The target is a maximum zone-centre phonon frequency without LO shift of 677.4 cm⁻¹, within 10.0 cm⁻¹. The candidates are 11 crystals of space group P-4m2 that contain phosphorus. Each is calculated in turn with PBEsol in Quantum ESPRESSO.

The bulk modulus of every candidate is known from earlier calculations. It is shown below.

```
candidate,bulk modulus (GPa)
Al4AsP3,83.12
AlBP2,115.75
In2SbP,52.73
AlInSbP,59.90
Al3BP2N2,151.80
GaAlP2,86.31
In2PN,91.67
Al3CuP2Se2,80.39
InBP2,100.89
GaBP2,117.13
Al4As3P,75.55
```

Earlier results for crystals of space group P-4m2 that contain phosphorus show a pattern. Those with a higher bulk modulus mostly have a higher maximum zone-centre phonon frequency without LO shift. This guides the choice. First candidate: InBP2, with a maximum zone-centre phonon frequency without LO shift of 637.6 cm⁻¹. The result lies below the target. So we move to a higher bulk modulus. AlBP2, with 115.75 GPa, gives 667.2 cm⁻¹. Draw a straight line through the last two points. It meets the target near a bulk modulus of 120.87 GPa. GaBP2 is closest, at 117.13 GPa, and yields 675.1 cm⁻¹. This crystal meets the target of 677.4 cm⁻¹. The search stops here.